We look for the biaxial strain in the (100) plane that brings the density of CaCuO2 (P4/mmm) to 4.58 g/cm³. A deviation of 0.01 g/cm³ is allowed. The method is PBE, in SIESTA. Runs are possible only at -1, 0, +1 and +2 %.

First run: 0 %. Result: 4.64 g/cm³. The current value is too high. Physics tells us that stretching a crystal usually lowers its density. This points to +1 %, which gives 4.58 g/cm³. This is within the tolerance of the target value. We stop here after two runs.